**On the thickness of a film with (10-10) faces required for a prescribed ionisation energy of AlAs (wurtzite)**

The aim is to identify the thickness of a film with (10-10) faces for which AlAs (wurtzite) exhibits an ionisation energy of 5.81 eV within 0.02 eV. The calculations employ HSE06@PBE as implemented in GPAW. All calculations were performed on structures previously relaxed at the PBE level. Runs could be performed exclusively at 3.5, 7, 10.5 and 14 Å, and no intermediate settings were considered.

An initial calculation at 14 Å yields 5.72 eV. A result that is too low at the outermost setting leaves only one direction open. The subsequent run therefore used 10.5 Å, for which the value was 5.75 eV.

Moving further in the same direction, a run at 7 Å is performed, giving 5.80 eV. The result agrees with the target of 5.81 eV within the tolerance, which concludes the search.

All runs described above are collected in the table below, in chronological order.

```
thickness (Å)  ionisation energy (eV)
14                               5.72
10.5                             5.75
7                                5.80
```